Among 9 crystals that contain cadmium, a crystal with a density of 6.2 g/cm³, within 0.1 g/cm³, is sought. Calculations with MACE-MPA-0+D3(BJ) in MACE 0.3.16 are carried out for one candidate after another. The mean atomic mass of each candidate is already known and is listed below.

```
candidate	structure	mean atomic mass (u)
Zn3CdHgSe5	Imm2	90.4
GaInCdSe4	I-4	87.5
Zn2CdSeS2	P3m1	64.4
Mg3Zn2CdS6	P3m1	42.4
Li4Cd2SiGeO8	C2	30.1
CaMg2ZnCd2O6	Cm	39.6
HgCdSe2	Pmn2_1	117.7
Cd2Hg6Te6SeS	Pm	144.1
ZnCd3Se2S2	Cmm2	78.1
```

Earlier results for crystals that contain cadmium show that those with a higher mean atomic mass mostly have a higher density. This was used to guide the choice of candidates.

ZnCd3Se2S2 is calculated first. A density of 5.1 g/cm³ is obtained. The last value lies below the target. Moving to a higher mean atomic mass, HgCdSe2 (117.7 u) is calculated, and 6.7 g/cm³ is obtained. Since the value is too high, a candidate with a lower mean atomic mass is chosen. Zn3CdHgSe5 (90.4 u) gives 6.0 g/cm³. Outcome of the search: no match found. The interval from 90.4 u to 117.7 u in mean atomic mass was pointed to by the data and by the selection rule, and no untried candidate is located there. The closest value, 6.0 g/cm³, belongs to Zn3CdHgSe5.